**Worked solution: a target minimum direct gap among crystals with the half-Heusler structure**

Here I look among 8 crystals with the half-Heusler structure for one with a minimum direct gap of 3.3 eV within 0.1 eV, calculating each candidate in turn with G0W0@PBEsol in VASP. Before these calculations, I relaxed the crystal structures with PBE. The table lists the mean atomic mass, which I already have for all candidates.

| candidate | mean atomic mass (u) |
|---|---|
| ScAuSn | 120 |
| KLiO | 21 |
| NaBeAs | 36 |
| ZrCoBi | 120 |
| HfNiSn | 119 |
| ZrCoAs | 75 |
| TiPtSi | 90 |
| KNaO | 26 |

I choose using a trend from earlier results for crystals with the half-Heusler structure: where the mean atomic mass is higher, the minimum direct gap is mostly smaller.

My first choice is KLiO, which gives 4.1 eV. The value is too high, so the next candidate is ZrCoAs, with a higher mean atomic mass of 75 u. It yields 2.0 eV. A linear estimate from the last two results gives a mean atomic mass of about 42 u. The closest remaining candidate is NaBeAs (36 u), which yields 2.6 eV. Since that falls short, I pick KNaO, with the lower mean atomic mass of 26 u. Its result is 3.4 eV. This crystal is the answer, and I need no further candidates.